The question was at which share of Si replaced by C the lattice parameter c of Si (P6_3/mmc) would be 6.04 Å, with a tolerance of 0.10 Å. It was answered by runs with PBEsol in VASP. Calculations could be carried out only at 0, 25, 50, 75 and 100 %.

The first run, at 25 %, gave 5.77 Å. With the result too low and no direction yet known, the next run was placed at 0 %. It gave 6.33 Å. No setting met the tolerance. The target of 6.04 Å fell between the results for the neighbouring settings 0 % and 25 %, yet both missed it. 25 % came closest, at 5.77 Å. Linear interpolation between the two placed the target at about 13 %.